At which share of Au replaced by Na does the lattice parameter a of Au (bcc) reach 3.44 Å, within 0.05 Å? I answer this question with r2SCAN calculations in GPAW. The settings at which I am able to carry out runs are 0, 25, 50, 75 and 100 %.

I begin at 75 %, which gives 3.63 Å.
That is too high, and a single run does not tell me which way to go, so I make a second run at 25 %. It gives 3.33 Å.
Fitting a straight line through the two latest runs, I estimate 43 %. At 50 %, the closest setting available, the value is 3.47 Å.
That meets the tolerance, and the search is complete.

To close, I list the runs described above in the table below, kept in the order in which I ran them.

| share replaced (%) | a (Å) |
|---|---|
| 75 | 3.63 |
| 25 | 3.33 |
| 50 | 3.47 |